Picking out one of the crystals that contain phosphorus by its density

The task: find, among 11 crystals that contain phosphorus, a crystal whose density is 5.68 g/cm³, within 0.20 g/cm³. Each candidate gets its own PBE+D3(BJ) calculation in VASP 6.6.1.

The mean atomic mass is known for all candidates. The table collects it.

```
candidate  structure  mean atomic mass (u)
BiP2          P2_1/m                  90.3
CaHg2P2       I4/mmm                 100.6
Pd3P2S8        P-3m1                  49.1
AlB7P2N6          Cm                  15.5
InCuP2Se6      P-31c                  71.4
MgMnPCl          R3m                  36.4
CaMgPCl          R3m                  32.7
P2TeO8          Pnnm                  28.9
As2P5Br3          Cm                  54.4
ScB7P8         P-6m2                  23.0
AuSbPCl         P3m1                  96.3
```

Earlier results on crystals that contain phosphorus point to a trend: where the mean atomic mass is higher, the density is mostly higher. This trend guides the choice.

We begin the search with CaHg2P2 and obtain 7.50 g/cm³. We need a lower value, so we choose InCuP2Se6, with a lower mean atomic mass of 71.4 u. Its result is 5.22 g/cm³. The value is too low. Next comes BiP2, whose mean atomic mass of 90.3 u is higher, and it gives 6.99 g/cm³. With a target of 5.68 g/cm³, the results and the search rule bound the mean atomic mass below by 71.4 u and above by 90.3 u. No untried candidate lies within these bounds, so the search stops after three runs without a result. The closest result is that of InCuP2Se6, 5.22 g/cm³.